# Which of the crystals of space group Cm that contain nitrogen has the wanted mean nearest-neighbour distance

The question is which of 9 crystals of space group Cm that contain nitrogen has a mean nearest-neighbour distance of 1.91 Å, within 0.02 Å. We calculate the mean nearest-neighbour distance one candidate at a time, with PET-OMat-S+D3(BJ) in UPET 0.3.1.

For every candidate we already have the mean atomic mass, and the table gives it.

| candidate | mean atomic mass (u) |
|---|---|
| AlB5AsN5 | 18.8 |
| AlB5PN5 | 15.2 |
| YSc2Al3N6 | 28.7 |
| GaAl3N4 | 25.8 |
| YSc2In3N6 | 50.6 |
| ScAl2Ga2N5 | 30.8 |
| AlGa5In2N8 | 44.8 |
| Y2Al3BN6 | 29.5 |
| Al3BN4 | 18.5 |

We are guided by earlier results for crystals of space group Cm that contain nitrogen, in which those with a higher mean atomic mass mostly show a larger mean nearest-neighbour distance.

We start with AlGa5In2N8, which gives 1.96 Å. The result exceeds the target. Next comes ScAl2Ga2N5, with a lower mean atomic mass of 30.8 u, and it gives 2.04 Å. The result for ScAl2Ga2N5 moved away from the target, against the rule of thumb, so the mean atomic mass is not all that counts. We continue with the search. We are above the target, so we move to a lower mean atomic mass and take GaAl3N4 (25.8 u). The result is 1.90 Å. That matches the target of 1.91 Å, so this crystal is the one sought.